Picking out one of the films with (001) faces that contain oxygen by its electron affinity

Which of these 12 films with (001) faces that contain oxygen has an electron affinity of 0.99 eV, within 0.10 eV? We find out by calculating electron affinity for one candidate after another with PBE0@PBE in GPAW 26.7.0. The geometries come from an earlier relaxation with PBE. The table below collects the band gap of the candidates, as found in earlier calculations.

<table>
<tr><th>candidate</th><th>crystal structure</th><th>film</th><th>band gap (eV)</th></tr>
<tr><td>KIO4(001)</td><td>I4_1/a</td><td>13.0 Å</td><td>5.30</td></tr>
<tr><td>TaNO(001)</td><td>P2_1/c</td><td>7.7 Å</td><td>3.86</td></tr>
<tr><td>ZrGeO4(001)</td><td>I4_1/a</td><td>10.7 Å</td><td>6.33</td></tr>
<tr><td>MgHf2O5(001)</td><td>Cmcm</td><td>15.7 Å</td><td>5.93</td></tr>
<tr><td>Ge3SO5(001)</td><td>–</td><td>11 Å, S at the surface</td><td>3.54</td></tr>
<tr><td>NaLuO2(001)</td><td>I4_1/amd</td><td>7.5 Å</td><td>5.11</td></tr>
<tr><td>SiO2(001)</td><td>P4_12_12</td><td>5.3 Å</td><td>6.02</td></tr>
<tr><td>GeO2(001)</td><td>Pbcn</td><td>4.8 Å</td><td>5.49</td></tr>
<tr><td>KClO4(001)</td><td>Pnma</td><td>11.2 Å</td><td>8.19</td></tr>
<tr><td>ZrHfO4(001)</td><td>P2_1/c</td><td>10.8 Å</td><td>6.08</td></tr>
<tr><td>AlPO4(001)</td><td>P2_1</td><td>9.0 Å</td><td>6.43</td></tr>
<tr><td>HfSnO4(001)</td><td>P2_1/c</td><td>5.4 Å</td><td>4.79</td></tr>
</table>

For films with (001) faces that contain oxygen, a larger band gap has mostly gone with a smaller electron affinity in earlier results, so that's a useful guide here.

1. Our first calculation is for HfSnO4(001), and it gives 3.78 eV.
2. Since the result is above the target, we pick KClO4(001) with its larger band gap of 8.19 eV. That gives 0.93 eV.

This crystal fits, and the search ends after two runs.